For In2Ni3Bi2 (C2/m), the biaxial strain in the (010) plane is varied until the strain normal to the plane is within 0.2 % of 2.3 %. The runs use PBEsol in VASP. No runs can be made at settings other than -2.4, -1.2, +1.2 and +2.4 %.

The search begins at -1.2 %, which gives 1.2 %.

The last result is too low. Given that a crystal that is stretched in a plane usually gets thinner across it, the search moves to -2.4 %. This setting yields 2.4 %.

The run at -2.4 % gives 2.4 %, which meets the target of 2.3 % after two runs.

From interpolation between the calculated points, 2.3 % corresponds to roughly -2.30 %.